Using UPET 0.3.1 with PET-MAD-S 1.6, the workflow calculates the elastic constant C44 of 11 crystals that contain selenium one by one until it finds a value of 19.6 GPa, within 1.0 GPa. The following table gives the volume per atom of the candidates, taken from calculations made earlier.

\begin{tabular}{lr}
\hline
candidate & volume per atom (Å³) \\
\hline
K2ZnSiSe4 (I-4) & 27.926 \\
Zn5HgTe4Se2 (P3m1) & 27.645 \\
MgPb2Se3 (P-3m1) & 26.430 \\
ZnSnSeS (P4/mmm) & 21.729 \\
Zn5HgTe5Se (P3m1) & 28.635 \\
Y4Te2Se (R-3m) & 29.241 \\
Zn4SeO7 (F-43m) & 12.289 \\
MgZnSe2 (R-3m) & 19.744 \\
Cd3HgTe2Se2 (P3m1) & 32.175 \\
Ba3GeSe4 (Pm-3m) & 33.670 \\
Zn4TeSe2S (P3m1) & 23.354 \\
\hline
\end{tabular}

In earlier results for crystals that contain selenium, crystals whose volume per atom is larger mostly have an elastic constant C44 that is lower, which serves as a guide for the selection.

The search starts with MgZnSe2, and the calculation gives 29.6 GPa.

This is too high, so the next candidate should have a larger volume per atom. The choice is Zn4TeSe2S, whose volume per atom is 23.354 Å³, and it gives 24.9 GPa.

The linear estimate from the last two results is a volume per atom of about 27.425 Å³. Among those left, Zn5HgTe4Se2 lies closest (27.645 Å³) and gives 19.1 GPa.

Since the result lies within the tolerance around the target of 19.6 GPa, this crystal is the one sought, and the search is complete.